A target isotopically pure lattice thermal conductivity at 300 K among crystals of space group R-3m

Here we search 12 crystals of space group R-3m for one whose isotopically pure lattice thermal conductivity at 300 K comes to 5.3 W/(m K) within 0.9 W/(m K). Calculations with PET-OMat-S in UPET 0.3.1 are run for one candidate at a time. For each candidate, the transverse speed of sound is known from previous calculations. These values are collected here.

| candidate | transverse speed of sound (km/s) |
|---|---|
| RbBiSe2 | 1.793 |
| Ca2PBr | 2.679 |
| ScAlN2 | 5.820 |
| Mg2ZnCdO4 | 3.562 |
| CuScO2 | 3.212 |
| GaAlN2 | 5.217 |
| MgSnN2 | 4.213 |
| ScAl2GaN4 | 5.488 |
| AlCuO2 | 3.861 |
| InAlN2 | 4.239 |
| Y2ScAlN4 | 4.356 |
| Ba2PBr | 1.874 |

A useful guide here comes from earlier results for crystals of space group R-3m. In these, a higher transverse speed of sound is mostly found together with a higher isotopically pure lattice thermal conductivity at 300 K, and we chose candidates accordingly.

We begin the search with GaAlN2 and obtain an isotopically pure lattice thermal conductivity at 300 K of 13.5 W/(m K). This is too high, so we next take a crystal with a lower transverse speed of sound: Y2ScAlN4, whose transverse speed of sound is 4.356 km/s. It gives 4.7 W/(m K). This is the crystal we were looking for, so the search ends here after two runs.